### The quasiparticle mass enhancement of crystals that contain nickel: selecting a candidate with a desired value

To find a crystal with a quasiparticle mass enhancement of 1.03, within 0.02, among 11 crystals that contain nickel, the candidates are calculated successively with PBEsol+DMFT in w2dynamics. These calculations start from structures that had already been relaxed with r2SCAN. The calculations assume a paramagnet at 600 K. For each candidate, the maximum lasting d-shell moment has been determined in earlier calculations. These values are collected below.

```
candidate      structure  max. lasting moment of a d shell (μB)
Ni3Sn           P6_3/mmc                                   0.09
Al3NiCu2           P-3m1                                   0.02
NiAuSn            I4/mmm                                   0.12
Sr2TiTaNi2As4       C222                                   0.28
Al5Co2NiIr2         P2/m                                   0.22
NbAl5Ni2          I4/mmm                                   0.08
Hf2Al3Ni            R-3m                                   0.08
Al3NiRh2           P-3m1                                   0.12
Zr6In2Ni           P-62m                                   0.04
Al5Ni               C2/m                                   0.04
Co6NiRh             Pmm2                                   0.85
```

Among crystals that contain nickel, a larger maximum lasting d-shell moment has in earlier results mostly gone together with a larger quasiparticle mass enhancement. The search draws on this tendency.

1. Al5Co2NiIr2 is calculated first and gives 1.34.
2. Being too high, this value points to a crystal with a smaller maximum lasting d-shell moment. Al3NiCu2, with 0.02 μB, is calculated next and gives 1.04.

Accordingly, this is the crystal that was looked for, and no further candidates need be examined.